The question was which of 9 crystals that contain aluminium would reach a band gap of 1.058 eV, to within 0.040 eV. To answer it, the band gap was calculated for one candidate after another with LDA, using Quantum ESPRESSO. Before the search, the mean nearest-neighbour distance of each candidate was collected from earlier calculations:

```
candidate         mean nearest-neighbour distance (Å)
Sc2AlInN4 (P2/m)                                2.158
Ti3AlCu2 (Pmmn)                                 2.569
ScAlCO (R-3m)                                   1.971
AlBPN (P3m1)                                    1.755
AlIn2As3 (Imm2)                                 2.494
TiAl (P-3m1)                                    2.746
Al6CuRu (P-6m2)                                 2.468
AlCuAg2 (P4/mmm)                                2.706
Al4Sb3As (P3m1)                                 2.564
```

For crystals that contain aluminium, earlier results had shown that a larger mean nearest-neighbour distance mostly went with a smaller band gap. The next candidate was chosen with this in mind.

The search began with Al4Sb3As. Its band gap came out as 0.284 eV. The value was too low. The next candidate therefore had a smaller mean nearest-neighbour distance: ScAlCO, with 1.971 Å, which gave 0.313 eV. Since the result was below the target, I moved to a smaller mean nearest-neighbour distance and took AlBPN (1.755 Å). This gave 1.075 eV. This was the crystal that was being looked for, so the search ended.